We have 11 crystals that contain germanium and want one whose minimum direct gap is 1.35 eV, give or take 0.20 eV. The minimum direct gap is calculated with HSE06 in VASP, one candidate at a time. All geometries come from an earlier relaxation with r2SCAN.

The table gives the known mean atomic mass of each candidate.

| candidate | structure | mean atomic mass (u) |
|---|---|---|
| KLaGeO4 | P4/nmm | 44.9 |
| Li2ZnGeSe2S2 | Fmm2 | 46.7 |
| Si10GePb | Cm | 46.7 |
| ScTaGe2O6 | Fm-3m | 46.7 |
| Si7Ge | P-4m2 | 33.7 |
| SiGe | P6_3mc | 50.4 |
| Si5Ge7 | Pm | 54.1 |
| Cu2GeSe3 | Cc | 72.8 |
| Si3Ge3N8 | P31c | 29.6 |
| Si5GeN8 | Pm | 23.2 |
| GeTe | R3m | 100.1 |

Earlier results for crystals that contain germanium show that those with a higher mean atomic mass mostly have a smaller minimum direct gap. We use this to guide the choice. First up is Si3Ge3N8, with a minimum direct gap of 5.25 eV. To bring the value down to the target, we chose a crystal with a higher mean atomic mass, namely Cu2GeSe3 at 72.8 u. The result is 0.50 eV. Since we fell short, the next candidate is Si5Ge7, whose mean atomic mass is lower at 54.1 u. It comes out at 1.12 eV. That is too low, so we moved to a crystal with a lower mean atomic mass: SiGe, at 50.4 u. It gives 1.36 eV. This crystal meets the target of 1.35 eV, which completes the search.